The aim is to find, among 14 crystals of space group Fd-3m, one with an elastic constant C11 of 117.1 GPa, within 4.0 GPa. We calculate the elastic constant C11 for one candidate at a time with PET-MAD-S 1.6 in UPET.

The table below lists the mean nearest-neighbour distance of each candidate, as found in earlier calculations.

| candidate | mean nearest-neighbour distance (Å) |
|---|---|
| Zn3O4 | 1.9742 |
| AlCd | 2.9368 |
| LiAl | 2.7434 |
| HfS2 | 2.5485 |
| Al3Te4 | 2.7162 |
| TiS2 | 2.4266 |
| LiGa | 2.6760 |
| In3Te4 | 2.9060 |
| CsW2S6 | 2.5143 |
| V2Pb2O7 | 1.9943 |
| LiCd | 2.8876 |
| GeO2 | 1.7125 |
| CsW2N6 | 2.1578 |
| SnO2 | 1.9054 |

For crystals of space group Fd-3m, earlier results point to a rule: a larger mean nearest-neighbour distance usually means a lower elastic constant C11. That guides the choice of candidates.

The first candidate is In3Te4, with an elastic constant C11 of 47.0 GPa.

The result is below the target, so the next candidate should have a smaller mean nearest-neighbour distance. TiS2, with 2.4266 Å, comes out at 85.2 GPa.

From the last two results, a straight line suggests a mean nearest-neighbour distance of roughly 2.0263 Å. We try V2Pb2O7 (1.9943 Å), the nearest remaining, and get 241.2 GPa.

Too high. We move to a larger mean nearest-neighbour distance and try CsW2N6 (2.1578 Å), which gives 110.2 GPa.

This search comes up empty. The results from four runs and the selection rule put the wanted mean nearest-neighbour distance between 1.9943 Å and 2.1578 Å, and no remaining candidate has a value in that span. For reference, the closest was CsW2N6 at 110.2 GPa.